Finding the biaxial strain in the (0001) plane that gives a target volume per atom for SrAlSiH (P3m1)

For SrAlSiH (P3m1), I searched for the biaxial strain in the (0001) plane that gives a volume per atom of 18.275 Å³ within 0.020 Å³, using PBEsol in GPAW 26.7.0. The setting can only take the values -2.25, -1.5, -0.75 and 0 %.

The initial calculation at 0 % gives 18.443 Å³. The last value is too high, and stretching a crystal usually gives it more volume. The next setting is therefore -0.75 %, with a result of 18.284 Å³. That is within the tolerance of the target, so the search stops here after two runs.